# Finding the strain along [110] under uniaxial stress that gives Ba2ZrTiO6 (P4/mmm) a target volume per atom

Calculations with PBEsol in VASP 6.6.1 are used to find out at which strain along [110] under uniaxial stress the volume per atom of Ba2ZrTiO6 (P4/mmm) equals 13.73 Å³, to within 0.01 Å³. Only the settings 0, +1, +2 and +3 % can be computed.

At 0 %, the first calculation gives 13.66 Å³.

Because stretching a crystal usually gives it more volume, and the value so far is too low, the workflow moves to +1 %. This run gives 13.73 Å³. With this result inside the tolerance, the workflow stops, having used two runs in total.